Adjusting strain along [0001] under uniaxial stress to reach a target density for Si7Ge (R3m)

Goal: a density of 2.77 g/cm³ for Si7Ge (R3m), within 0.01 g/cm³, by adjusting the strain along [0001] under uniaxial stress. All runs use PBEsol in VASP 6.6.1. The available settings are -3, -1.5, 0, +1.5 and +3 %. I cannot run the calculation at any other value.

At −3 %, the first calculation yields 2.80 g/cm³. The value so far is too high. Since stretching a crystal usually lowers its density, I moved to −1.5 %, which gave 2.77 g/cm³. The search is complete after two runs, as the result falls within the tolerance.